The task is to find, among 13 elemental crystals, one whose density of states near the Fermi level is 0.774 states/eV per atom within 0.030 states/eV per atom. The density of states near the Fermi level comes from PBE+D2 calculations in Quantum ESPRESSO, run for one candidate at a time.

For each candidate, the volume per atom from earlier calculations is as follows.

```json
[
  {"candidate": "Tc (hcp)", "volume per atom (Å³)": 13.993},
  {"candidate": "Ag (hcp)", "volume per atom (Å³)": 17.610},
  {"candidate": "Ru (hcp)", "volume per atom (Å³)": 13.310},
  {"candidate": "Sn (diamond)", "volume per atom (Å³)": 34.238},
  {"candidate": "Ag (P6_3/mmc)", "volume per atom (Å³)": 17.584},
  {"candidate": "Sn (bcc)", "volume per atom (Å³)": 27.546},
  {"candidate": "Co (hcp)", "volume per atom (Å³)": 10.353},
  {"candidate": "Te (C2/m)", "volume per atom (Å³)": 31.211},
  {"candidate": "Sn (I4_1/amd)", "volume per atom (Å³)": 26.998},
  {"candidate": "Ni (fcc)", "volume per atom (Å³)": 10.351},
  {"candidate": "Sn (fcc)", "volume per atom (Å³)": 29.491},
  {"candidate": "Se (Pbam)", "volume per atom (Å³)": 22.310},
  {"candidate": "Ag (fcc)", "volume per atom (Å³)": 17.357}
]
```

Earlier results for elemental crystals show that those with a larger volume per atom mostly have a lower density of states near the Fermi level. That guides the choice of the next candidate. I started with Ni and got a density of states near the Fermi level of 1.595 states/eV per atom. The last result lies above the target. Going to a larger volume per atom, the choice is Sn (bcc) with 27.546 Å³, giving 0.599 states/eV per atom. A linear estimate from the last two points places the target near a volume per atom of 24.525 Å³. The nearest candidate left is Se (22.310 Å³), which gives 0.488 states/eV per atom. The result for Se moved away from the target, against the rule of thumb, so the volume per atom is not all that matters here. The search goes on. To bring the value up, the next candidate has a smaller volume per atom: Ag (fcc) (17.357 Å³). The result is 0.270 states/eV per atom. Against the rule of thumb, Ag (fcc) took the value further from the target. Clearly the volume per atom does not decide everything, and the search continues. To bring the value up, the next candidate has a smaller volume per atom: Ru (13.310 Å³). The result is 0.788 states/eV per atom. That matches the target within the tolerance, so the search stops with this crystal.